For K2Al2Sb2O7 (P-3m1), we search for the shear strain between [1-100] and [0001] that gives a mean nearest-neighbour distance of 1.966 Å, with a tolerance of 0.001 Å. The calculations use PBE+D3 in CP2K. The available settings are 0, +1.2, +2.4 and +3.6 %. Nothing in between can be computed.

Our starting point is 0 %, with a result of 1.978 Å. The first run, at the outermost setting, gave a value that is too high. With that, the search can only move in one direction. Next comes +2.4 %, with a result of 1.970 Å. Fitting a straight line to the last two points gives about +3.6 %. The closest setting we can use is +3.6 %, with a result of 1.966 Å. This is within the tolerance of the target, so the search stops here.